The search covers 8 sulfur-doped crystals, looking for a maximum gap near the Fermi level of 1.203 eV within 0.050 eV. I calculated the maximum gap near the Fermi level for one candidate at a time, with LDA in CP2K.

Earlier calculations give the change in volume per atom for every candidate, listed here:

| candidate | crystal structure | defect | change in volume (%) |
|---|---|---|---|
| GeSb2Te2Se2 | R3m | S-doped, cell of 28 atoms | -0.641 |
| GeBi2Te4 | R-3m | S-doped, cell of 28 atoms | -1.470 |
| GeBi4Te7 | P-3m1 | S-doped, cell of 36 atoms | -1.115 |
| GaAl3N4 | Pm-3m | S-doped, cell of 32 atoms | 6.054 |
| Al4AsP3 | Pm | S-doped, cell of 32 atoms | -0.095 |
| Al5AsP4 | R3m | S-doped, cell of 30 atoms | -0.486 |
| AlGa4As5 | I-4 | S-doped, cell of 30 atoms | 0.548 |
| Si3N4 | I-43d | S-doped, cell of 28 atoms | 4.459 |

Among sulfur-doped crystals, a larger change in volume per atom has mostly gone with a larger maximum gap near the Fermi level in earlier results. I used that to guide the choice.

Starting with S-doped GeBi4Te7, the calculated maximum gap near the Fermi level is 0.301 eV.

Since the value falls short, the next candidate is S-doped Al4AsP3, whose change in volume per atom of -0.095 % is larger. The result is 1.596 eV.

The last two results, joined by a straight line, reach the target at a change in volume per atom near -0.405 %. S-doped Al5AsP4 is the nearest remaining candidate, at -0.486 %, and comes out at 1.200 eV.

That is close enough to 1.203 eV, so the search stops with this crystal.